The objective is to find, among 13 crystals that contain ruthenium, a crystal whose density of states near the Fermi level is 0.32 states/eV per atom within 0.04 states/eV per atom. Each candidate is calculated separately with PBEsol in GPAW 26.7.0. Structural relaxation was carried out in advance with PBE, not with the method used for the values reported here.

The table below lists the known mean atomic mass for each candidate.

| candidate | structure | mean atomic mass (u) |
|---|---|---|
| RuMoN2 | R-3m | 56.26 |
| RuB4 | Pnnm | 28.86 |
| IrRuSi4 | P4/mmm | 67.61 |
| Pt2Ru | Immm | 163.74 |
| NiRu5 | P-6m2 | 94.01 |
| Ba2RuSnO6 | P4/mmm | 59.04 |
| Sr2NbRuO6 | I4/m | 46.52 |
| BaRu2As2 | I4/mmm | 97.86 |
| CoNiRuSi6 | I4mm | 43.02 |
| MnGaPtRu | F-43m | 105.20 |
| Co7Ru | Cmm2 | 64.20 |
| LaYRu4P4 | C2/m | 75.60 |
| RuSnPb2O6 | P4/mmm | 73.02 |

Earlier results for crystals that contain ruthenium show that those with a higher mean atomic mass mostly have a higher density of states near the Fermi level. This guides the choice of the next candidate. The initial candidate is IrRuSi4, which gives 0.56 states/eV per atom. With the result too high, a candidate with a lower mean atomic mass is selected, namely Sr2NbRuO6 at 46.52 u. It yields 0.36 states/eV per atom. The search is therefore complete, with this crystal as the result after two runs.